Adjustment of biaxial strain in the (001) plane to obtain a given mean nearest-neighbour distance in Ba2NbFeO6 (P4/mmm)

For Ba2NbFeO6 (P4/mmm), the biaxial strain in the (001) plane is sought at which the mean nearest-neighbour distance equals 2.1920 Å, with a tolerance of 0.0030 Å. The values are obtained from calculations with PBE in SIESTA 5.4.2. For this purpose, computations are limited to the values -3, -1.5, 0, +1.5 and +3 %.

The search begins at 0 %, where the result is 2.1662 Å. The result so far is too low. The relation that stretching a crystal usually moves its atoms apart determines the side on which the search continues, and the calculation at +1.5 % yields 2.1790 Å. A straight line through the last two runs reaches the target at about +3.0 %. The nearest available setting is +3 %, which gives 2.1920 Å. The value falls within the accepted tolerance, which brings the search to an end after three runs.